This section searches for the biaxial strain in the (0001) plane that brings the maximum zone-centre phonon frequency without LO shift of Bi2Te3 (R-3m) to 142.1 cm⁻¹, to within 0.4 cm⁻¹, using PBE+D3(BJ) calculations in the unnamed plane-wave code. The choice is limited to -1.6, -0.8, 0, +0.8 and +1.6 %, since these are the only settings at which runs can be made.

At -1.6 %, the first run yields 144.3 cm⁻¹. The first run used a setting at one end of the available range, and its result was too high. Only settings on one side of it remain, so the next run uses 0 %, which gives 140.6 cm⁻¹. A linear estimate from the last two results places the target near -0.65 %, so the next run is at -0.8 %, the closest setting. It gives 142.3 cm⁻¹. Since this falls within the tolerance, the search is complete after three runs.

All runs from the preceding steps appear in the table below, kept in the order in which they were made.

| strain (%) | max. phonon at Γ, no LO shift (cm⁻¹) |
|---|---|
| -1.6 | 144.3 |
| 0 | 140.6 |
| -0.8 | 142.3 |